## Data on SiPb2 (Imm2): uniaxial stress versus strain along [100] under uniaxial stress

At which strain along [100] under uniaxial stress does the uniaxial stress of SiPb2 (Imm2) come to -0.179 GPa, within 0.040 GPa? The question was answered with MACE-MPA-0 calculations carried out in MACE 0.3.16. Runs are available at -1.5, -0.75, +0.75 and +1.5 % and at no other settings, which means the setting in question can only be one of these.

At +0.75 %, the first value obtained is 0.183 GPa.

It is known that more stretching needs more tensile stress. With the current value too high, this pointed the search toward -1.5 %, and the run there gave -0.348 GPa.

A straight line through the last two runs reaches the target at about -0.78 %, so the nearest available setting, -0.75 %, is taken next and gives -0.174 GPa.

Since the value is within the tolerance, the search ends at this run, having used three runs in total.